**Choosing the share of S replaced by Se for a wanted mean nearest-neighbour distance of WS2 (R3m)**

Target: a mean nearest-neighbour distance of 2.421 Å for WS2 (R3m), within 0.005 Å. The share of S replaced by Se is varied in r2SCAN+D3(BJ) runs with VASP 6.6.1. Settings are limited to 0, 16.7, 50, 83.3 and 100 %.

Starting at 100 % gives 2.530 Å. Because the first run already sits at the end of the available range and its result is too high, the search continues on the one remaining side with 83.3 %, which yields 2.474 Å. The step helped but was too small, so 50 % is tried next and gives 2.444 Å. The linear estimate from the last two runs is about 24 %, so the next run is at 16.7 %, the nearest setting: 2.418 Å. The result is within tolerance, which ends the search after four runs.